### Matching a target band gap within crystals of four elements

Which of these 13 crystals of four elements has a band gap of 1.216 eV, within 0.060 eV? I answered this with HSE06@PBE calculations in GPAW, one candidate after another. The crystal structures were relaxed beforehand with PBE+D3(BJ), not with the method used here. For each candidate the table gives the known mean atomic mass.

| candidate | mean atomic mass (u) |
|---|---|
| W3MoTe2Se6 (P3m1) | 114.7 |
| Mo4TeSe6S (Pm) | 84.8 |
| Sb2As2Te3S3 (C2/m) | 87.2 |
| Li3AlGa2S6 (C2) | 31.6 |
| CaBiS2F (P4/nmm) | 66.4 |
| PtSn2SeS5 (P3m1) | 74.6 |
| ZrHfSe3S (Pm) | 89.8 |
| AuBiAsBr (R3m) | 140.2 |
| YInSe2S (R3m) | 78.7 |
| Pt2Sn2SeS7 (P3m1) | 77.6 |
| PtSnSeS3 (P3m1) | 81.5 |
| WMoTeSe3 (P2/m) | 107.4 |
| MgSn2PbO4 (I4mm) | 66.6 |

In earlier results for crystals of four elements, the mean atomic mass and the band gap mostly move in opposite directions, with a higher mean atomic mass usually meaning a smaller band gap. This guides my choice. Starting with MgSn2PbO4, I obtain a band gap of 2.485 eV. The result is too high. Next is W3MoTe2Se6, whose mean atomic mass is higher at 114.7 u, and it gives 0.983 eV. Going by a straight line through the last two results, the target lies near a mean atomic mass of 107.2 u. The closest remaining candidate is WMoTeSe3, at 107.4 u, which gives 1.131 eV. The value falls short, so the next candidate is ZrHfSe3S, with the lower mean atomic mass of 89.8 u. I get 1.038 eV. The rule of thumb fails for ZrHfSe3S: the result moved away from the target. Clearly the mean atomic mass is not all that matters. I keep searching. To bring the value up I go to a lower mean atomic mass: PtSnSeS3 at 81.5 u gives 1.196 eV. That matches the target of 1.216 eV, so the search ends here after five runs.